# Target density for Sr4ScNbSe8 (C2/m): a search over pressure

Here the pressure is varied until the calculated density of Sr4ScNbSe8 (C2/m) lies within 0.020 g/cm³ of 4.938 g/cm³. All runs use PET-OMAD-S in UPET 0.3.1. The available settings are 0, 2, 4 and 6 GPa, and runs at any other setting are not possible.

Starting at 0 GPa, the workflow obtains 4.748 g/cm³. The value obtained so far is too low. Because pressure raises the density, the search moves to 2 GPa, which gives 4.934 g/cm³. This meets the target within the allowed tolerance, and the search ends with two runs in total.